The search asks which of 13 crystals that contain tellurium has a band gap of 2.98 eV, within 0.10 eV. The band gap is calculated with HISS+SOC in the unnamed code, one candidate at a time. The calculations start from crystal structures that had previously been relaxed with r2SCAN. The following table lists the candidates together with their mean atomic masses, which were available beforehand.

```
candidate      structure  mean atomic mass (u)
ZnCd2Te3            P3m1                112.17
ZnCd5Te6            P31m                116.09
Zn5CdTe6            P31m                100.41
Cu2HgGeTeSeS2         Cm                 83.88
Mg2Cd2HgTe5          R3m                111.20
ZnTe            wurtzite                 96.49
Mg5CdTe6            P31m                 83.29
Al2CuAgTe4           I-4                 91.97
HgPbTeSe            Pmm2                153.59
HgPbTe2            P-4m2                165.75
Mg2ZnCd2Te5          R3m                 97.68
Mg3Be2CdTe6           Cm                 80.75
ZnTe                 R3m                 96.49
```

The choice of candidates followed a trend seen in earlier results for crystals that contain tellurium, where a higher mean atomic mass mostly comes with a smaller band gap.

The first candidate is ZnCd5Te6, which gives 1.64 eV.

That result is too low, so the next candidate is a crystal with a lower mean atomic mass: Mg5CdTe6, whose mean atomic mass is 83.29 u. It gives 3.02 eV.

This crystal is therefore the one the search was looking for, found after two runs.